### Biaxial strain in the (001) plane required for a chosen density in GaInP2 (P-4m2)

Using UPET 0.3.1 at the PET-OMat-S level, we searched for the biaxial strain in the (001) plane giving GaInP2 (P-4m2) a density of 4.44 g/cm³, within 0.01 g/cm³. Only -2, -1, 0, +1 and +2 % can be used as settings for the runs.

At 0 % the result is 4.34 g/cm³. At this stage the value is too low. Given that stretching a crystal usually lowers its density, the next setting is -1 %, at 4.39 g/cm³. From the last two runs, a linear estimate gives roughly -2.0 %. The run at -2 %, the closest available, yields 4.44 g/cm³. That is within the tolerance of the target, so the search stops here.

All runs are collected in the following table, in the order in which they were performed.

```
strain (%)	density (g/cm³)
0	4.34
-1	4.39
-2	4.44
```